We look for the share of Ru replaced by Ir that gives Ru (hcp) a volume per atom of 14.1 Å³, within 0.1 Å³, using r2SCAN calculations in the unnamed code. The available runs cover 0, 25, 50, 75 and 100 % and nothing in between.

A first run at 25 % returns 13.7 Å³. The value is below the target. One point gives no direction, so we try 0 % next and get 13.5 Å³. A straight line through the last two runs reaches the target at about 75 %. The nearest available setting is 75 %, which gives 14.1 Å³. This result falls inside the tolerance, and the search stops here.